## Tuning the strain normal to the plane of SrCl2 (fluorite) by biaxial strain in the (110) plane

Using VASP 6.6.1 with PBEsol, we searched for the biaxial strain in the (110) plane that brought the strain normal to the plane of SrCl2 (fluorite) to −0.687 %, within a tolerance of 0.100 %. Only the settings -1, -0.5, +0.5 and +1 % were available for the calculations.

A first calculation was performed at −0.5 % and yielded 0.506 %. It is known that a crystal that is stretched in a plane usually gets thinner across it. As the current value was too high, +0.5 % was tried next and yielded −0.509 %. Continuing in the same direction beyond the last setting, a run at +1 % gave −1.016 %. The search ended without a match. The neighbouring settings +0.5 % and +1 % bracketed the target of −0.687 %, yet both results were outside the tolerance. +0.5 % came closest, at −0.509 %, and a straight line between the two results reached the target at roughly +0.68 %.